For GePb5C4 (P3m1), I want to know at which pressure the mean nearest-neighbour distance equals 2.3179 Å to within 0.0010 Å. I run VASP with PBEsol at a series of settings to find out. Runs are possible only at 0, 1, 2 and 3 GPa, so the answer has to come from these settings.

At 1 GPa I get 2.3259 Å. The value so far was too high. Since pressure usually brings the atoms closer together, I moved to 2 GPa, on the side this points to, and obtained 2.3179 Å. This is within the tolerance, so I stopped the search after two runs.